Surface energy of TiAu2 (I4/mmm) as a function of thickness of a film with (100) faces

Sought here is the thickness of a film with (100) faces at which TiAu2 (I4/mmm) attains a surface energy of 2.002 J/m², within 0.005 J/m², as calculated with PBEsol in VASP 6.6.1. Only the following settings are available for the runs: 3.4, 5.1, 6.8 and 8.5 Å.

The first run, at 3.4 Å, gives 1.926 J/m².

Because the opening run already used the outermost setting and came out too low, the search could move in one direction only. The next run used 6.8 Å, with the result 2.033 J/m².

With the target bracketed by 3.4 Å and 6.8 Å, the run at 5.1 Å follows, giving 2.001 J/m².

The target of 2.002 J/m² is met within the tolerance, and no further runs are needed.